Which crystal should we pick? The candidates are 10 crystals of four elements. The goal is an effective electron mass of 0.61 mₑ, within 0.02 mₑ. We compute the effective electron mass of each candidate separately, with r2SCAN in the unnamed code. Each candidate's minimum direct gap is known from earlier calculations. The table lists them.

| candidate | structure | minimum direct gap (eV) |
|---|---|---|
| K2TaNbO6 | R3m | 2.63 |
| HfSi3Ge2N8 | Cc | 3.54 |
| K2BiSbO4 | C2 | 2.09 |
| LiScRhSb | F-43m | 1.32 |
| La2ZrPbO6 | R32 | 2.10 |
| Ca2Zr2S3O3 | Fmm2 | 1.78 |
| BaTi2PbO6 | Pmm2 | 2.42 |
| LiYRhSb | F-43m | 1.16 |
| AlIn2AsP2 | Cm | 1.38 |
| ScInB2O6 | R-3 | 5.15 |

We can use a trend seen in crystals of four elements. Those with a larger minimum direct gap mostly have a larger effective electron mass.

We begin with La2ZrPbO6. Its calculated effective electron mass is 1.77 mₑ.

Above the target, so the next candidate should have a smaller minimum direct gap. LiYRhSb, at 1.16 eV, gives 0.37 mₑ.

A linear estimate from the last two results points to a minimum direct gap near 1.32 eV. The closest remaining candidate is LiScRhSb, with 1.32 eV. Its result is 0.48 mₑ.

To bring the value up, the next candidate has a larger minimum direct gap: Ca2Zr2S3O3 (1.78 eV). The result is 0.52 mₑ.

Since the value is too low, a crystal with a larger minimum direct gap is chosen next. This is K2BiSbO4, with 2.09 eV, and it gives 0.61 mₑ.

We have found the crystal we were looking for. The search is over.